Target: a volume per atom of 11.02 Å³ for HfTaC2 (P4/mmm), within 0.03 Å³. Variable: pressure. Method: r2SCAN in VASP 6.6.1. The set of possible settings is fixed. It consists of 0, 5, 10, 15 and 20 GPa.

First run: 0 GPa, giving 11.71 Å³. Because pressure lowers the volume per atom and the current value is too high, the next setting to try is 5 GPa. This yields 11.52 Å³.

The last two runs define a straight line. It hits the target near 18.2 GPa. The run at 20 GPa, the nearest setting, gives 11.03 Å³. The target was 11.02 Å³. This result is within the tolerance, so the search ends.